The task is to find which of 13 crystals that contain hafnium has a Drude plasma energy of 4.016 eV, within 0.080 eV. The Drude plasma energy is calculated one candidate at a time with r2SCAN in the unnamed code. The table below lists the volume per atom for each candidate, as known from earlier calculations.

| candidate | volume per atom (Å³) |
|---|---|
| HfPtRuSi2 (I-4m2) | 15.38 |
| HfTiAsC (P3m1) | 14.73 |
| Hf2TaC3 (P-3m1) | 11.97 |
| HfNbSi (Ima2) | 17.31 |
| Hf3C2 (R-3m) | 14.90 |
| Hf2InC (R-3m) | 17.57 |
| HfWN (P3m1) | 13.58 |
| ScHfSn (P4/nmm) | 23.33 |
| HfTiSi4 (F222) | 15.04 |
| HfTiSnN3 (I4mm) | 11.71 |
| HfCo2Si2 (I4/mmm) | 13.07 |
| HfOs (CsCl type) | 17.08 |
| Hf2Al3Ir (R-3m) | 16.60 |

A helpful pattern from earlier work on crystals that contain hafnium is that those with a larger volume per atom mostly have a lower Drude plasma energy. We can use that to decide which candidate to try.

The first candidate is Hf2Al3Ir, and its Drude plasma energy comes out at 4.109 eV. This is more than the target, which points toward a larger volume per atom. HfOs, with 17.08 Å³, gives 4.004 eV. This is close enough to the target of 4.016 eV, so the search ends here, after two runs.